The goal is a crystal with a substitution energy of 5.23 eV. A deviation of up to 0.20 eV is accepted. There are 12 tin-doped crystals that contain oxygen to choose from. We calculate them one by one with PBEsol in Quantum ESPRESSO 7.5. Earlier calculations provide the distance to the site's neighbours for each candidate, as listed in the table.

| candidate | crystal structure | defect | mean distance to neighbours (Å) |
|---|---|---|---|
| ZnCdO2 | P3m1 | Sn-doped, cell of 32 atoms | 2.017 |
| SrTiO3 | I4/mcm | Sn-doped, cell of 40 atoms | 2.032 |
| VMnCuO4 | Cmcm | Sn-doped, cell of 28 atoms | 1.971 |
| BaAl2Si2O8 | P-3 | Sn-doped, cell of 39 atoms | 1.930 |
| GaIn3O6 | R3 | Sn-doped, cell of 40 atoms | 2.121 |
| Cr2O3 | R-3c | Sn-doped, cell of 40 atoms | 2.071 |
| MgAlInO4 | R3m | Sn-doped, cell of 28 atoms | 2.064 |
| NbPO5 | P4/nmm | Sn-doped, cell of 28 atoms | 2.037 |
| AlGaIn2O6 | R3 | Sn-doped, cell of 40 atoms | 2.086 |
| AlGa2InO6 | R3 | Sn-doped, cell of 40 atoms | 2.168 |
| ScGa2InO6 | R3 | Sn-doped, cell of 40 atoms | 2.143 |
| RuBiO3 | R3c | Sn-doped, cell of 30 atoms | 2.293 |

For tin-doped crystals that contain oxygen, a larger distance to the site's neighbours mostly goes with a lower substitution energy. The search uses this trend to pick candidates.

We start with Sn-doped ScGa2InO6. The calculated substitution energy is 1.38 eV.

This is too low. So a crystal with a smaller distance to the site's neighbours is next: Sn-doped VMnCuO4, with a distance to the site's neighbours of 1.971 Å. It gives 3.90 eV.

The result is too low. We turn to a smaller distance to the site's neighbours and choose Sn-doped BaAl2Si2O8 (1.930 Å). It yields 5.34 eV.

This is the crystal that was looked for. The search took three runs.